Let me now determine at which share of In replaced by Al the volume per atom of InP (zinc blende) equals 22.01 Å³ to within 0.30 Å³. I calculate it with PBE, running CP2K. I can only run the calculation at 0, 25, 50, 75 and 100 %, so I will restrict the search to these settings.

The first run, at 100 %, gives 20.90 Å³.

My first run used a setting at one end of the range, and the value came out too low. That leaves settings on one side only, so I try 50 % next, which gives 23.55 Å³.

Drawing a straight line through the last two results, I expect the target near 79 %. I take the closest available setting, 75 %, and get 22.17 Å³.

This is close enough to the target of 22.01 Å³, and the search ends after three runs.